Among 11 crystals that contain calcium, the aim is to find one with an elastic constant C11 of 206.57 GPa, within 8.00 GPa, by calculating the elastic constant C11 with PBEsol in VASP 6.6.1 for one candidate after another.

Earlier calculations provide the formation energy for every candidate, as collected in the following table.

\begin{tabular}{lrr}
\hline
candidate & structure & formation energy (eV/atom) \\
\hline
Ca2NiWO6 & Fm-3m & -2.3126 \\
CaSeO4 & I4\_1/a & -1.7425 \\
CaCu2Si2 & I4/mmm & -0.4489 \\
Ca2ZnO3 & P-3m1 & -2.4731 \\
Ca3Ag3BiP2 & P-6 & -0.6902 \\
SrCaNb2O6 & P4/mmm & -2.9194 \\
SrCaSn2O6 & Fm-3m & -2.2471 \\
CaAuAs & P6\_3mc & -0.8861 \\
CaZn5O6 & R3 & -1.7171 \\
CaCl2 & fluorite & -2.4219 \\
CaZnO2 & I4\_1/amd & -2.2047 \\
\hline
\end{tabular}

Among crystals that contain calcium, a higher formation energy has mostly gone with a lower elastic constant C11 in earlier results, and this guides the search. First comes SrCaNb2O6, with an elastic constant C11 of 394.79 GPa. Too high a result calls for a higher formation energy, and CaAuAs, with -0.8861 eV/atom, gives 161.12 GPa. Next, because the value is too low, comes CaZn5O6, whose formation energy of -1.7171 eV/atom is lower. Its result is 180.54 GPa. With the result below the target, CaSeO4 is chosen for its lower formation energy of -1.7425 eV/atom. It gives 154.00 GPa. For CaSeO4, the result moved away from the target, against the rule of thumb, so the formation energy is evidently not all that counts. The search goes on. Next, because the value is too low, comes CaZnO2, whose formation energy of -2.2047 eV/atom is lower. Its result is 200.26 GPa. The crystal thus meets the target within the tolerance, and the search ended.